Share of In replaced by Al as a control parameter for the Poisson's ratio of InN (zinc blende)

The share of In replaced by Al at which the Poisson's ratio of InN (zinc blende) reaches 0.3129, within 0.0010, was determined from MACE-MPA-0 calculations performed with MACE. Runs can be performed only at the settings 0, 25, 50, 75 and 100 %, and no intermediate values are accessible.

A first run at 0 % gave 0.3158. The first run sat at the edge of the available settings and exceeded the target. The search therefore moved inward to 25 %, where the result was 0.3089. The search ends without a suitable setting. The target of 0.3129 lies between the results for the neighbouring settings 0 % and 25 %, but neither of them is within the tolerance. The closest result, 0.3158, is obtained with 0 %. Linear interpolation between the two results places the target at approximately 11 %.